# TiAlO3 (R3c): determination of the strain along [1-100] under uniaxial stress required for a specified volume per atom

This memo sets out a search for the strain along [1-100] under uniaxial stress giving TiAlO3 (R3c) a volume per atom of 9.581 Å³ within 0.004 Å³, using PBEsol calculations in Quantum ESPRESSO 7.5. For this study, calculations are possible at 0, +1, +2 and +3 % and at no other setting.

The initial run was made at +1 % and gave 9.520 Å³. The result stands too low, and stretching a crystal usually gives it more volume. On that basis +3 % is chosen next and gives 9.579 Å³. The result is within tolerance of the target of 9.581 Å³, and the search closes here.